Which of 11 crystals of two elements has a c-axis product of resistivity and mean free path of 7.0 ×10⁻¹⁶ Ω m², to within 1.0 ×10⁻¹⁶ Ω m²? To answer this, the c-axis product of resistivity and mean free path is calculated for individual candidates in turn, using r2SCAN in the unnamed code. Values of the volume per atom from earlier calculations are available for all candidates and are tabulated below.

```
candidate  structure  volume per atom (Å³)
Ru2Mo         I4/mmm                14.267
ScHf5          P-62m                22.538
AgRu            R-3m                15.195
NiRu2          P-62m                12.600
TaAs           P-62m                19.893
TaMo          P4/mmm                16.725
MoB          WC type                11.349
Al2Cu          P-3m1                14.282
AgIr         WC type                15.572
Ru3Si2         P-3m1                13.844
TiGa3         P4/mmm                16.654
```

Within crystals of two elements, earlier results show a larger c-axis product of resistivity and mean free path for most of those with a larger volume per atom. This serves as a guide in choosing among the candidates. A first calculation, for AgIr, gives 43.6 ×10⁻¹⁶ Ω m². With the result too high, a candidate with a smaller volume per atom is selected, namely MoB at 11.349 Å³. It yields 4.0 ×10⁻¹⁶ Ω m². Using a linear estimate from the last two results, the target corresponds to a volume per atom of about 11.669 Å³. NiRu2 is closest with 12.600 Å³, and its calculation yields 5.5 ×10⁻¹⁶ Ω m². A linear estimate from the last two results places the target near a volume per atom of 13.851 Å³. The closest remaining candidate is Ru3Si2, at 13.844 Å³. Its result is 7.5 ×10⁻¹⁶ Ω m². This is the crystal in question, and no further candidates are examined.